Selecting one of the crystals of three elements by its longitudinal speed of sound

Which of 12 crystals of three elements has a longitudinal speed of sound of 10.643 km/s, within 0.300 km/s? The longitudinal speed of sound is calculated for one candidate at a time with r2SCAN in the unnamed code. The table below summarises the mean nearest-neighbour distance for each candidate, taken from earlier calculations.

| candidate | mean nearest-neighbour distance (Å) |
|---|---|
| LaTaO4 (P2/c) | 2.003 |
| CdPb3Te4 (Pm-3m) | 3.213 |
| RbSnI3 (cubic perovskite) | 3.359 |
| Zn3CdO4 (P-43m) | 2.006 |
| Zn2HgTe3 (P6_3mc) | 2.682 |
| Ta4NbC5 (P-6m2) | 2.265 |
| CuAgPt (half-Heusler) | 2.526 |
| KInSe2 (R-3m) | 2.918 |
| Si7SnC8 (F-43m) | 1.901 |
| ThInTe (P4/nmm) | 3.166 |
| Ti3NbC4 (Pm-3m) | 2.186 |
| KCrS2 (R-3m) | 2.618 |

A guide for the search comes from earlier results for crystals of three elements. Within this group, a larger mean nearest-neighbour distance mostly goes with a lower longitudinal speed of sound.

Ta4NbC5 is calculated first, and its longitudinal speed of sound is 6.142 km/s. Since the value is too low, the next crystal should have a smaller mean nearest-neighbour distance. The choice is Si7SnC8, at 1.901 Å, and it yields 10.730 km/s. This value satisfies the tolerance, and the search among the crystals stops with this one.